**Selecting one of the crystals of three elements by its maximum zone-centre phonon frequency without LO shift**

Calculations with PET-OMat-S in UPET 0.3.1 search 12 crystals of three elements for a maximum zone-centre phonon frequency without LO shift of 609 cm⁻¹, within 20 cm⁻¹. One candidate is calculated at a time. For all candidates, the mean atomic mass is known in advance. The values are as follows.

| candidate | structure | mean atomic mass (u) |
|---|---|---|
| Co2Ni9Pt | P4/mmm | 70 |
| FeNi6Sb | P4/mmm | 66 |
| ZrHfO4 | P-4m2 | 56 |
| GaIn4N5 | R3m | 60 |
| TiCoSi4 | Amm2 | 37 |
| HfAlW | P-6m2 | 130 |
| In4As3P | P3m1 | 89 |
| Lu2Pd2Sn | P4/mbm | 136 |
| Cu12Sn3Sb | Pmm2 | 78 |
| CuAgRu | P3m1 | 91 |
| Cu2PI | R-3m | 71 |
| WMoO6 | P2_1 | 47 |

Earlier results for crystals of three elements suggest a rule. A higher mean atomic mass mostly comes with a lower maximum zone-centre phonon frequency without LO shift. Candidates were chosen with this in mind.

First, In4As3P is tried. It gives a maximum zone-centre phonon frequency without LO shift of 292 cm⁻¹. The value is too low. The search moves to a lower mean atomic mass. WMoO6, with 47 u, gives 957 cm⁻¹. A straight line through the last two results puts the target at a mean atomic mass of about 69 u. Of the remaining candidates, Co2Ni9Pt comes nearest, with 70 u. It gives 272 cm⁻¹. By a linear estimate, the target lies at a mean atomic mass of about 59 u. The nearest candidate left is GaIn4N5 (60 u). It gives 616 cm⁻¹. This is the crystal that was looked for. No further crystals were checked.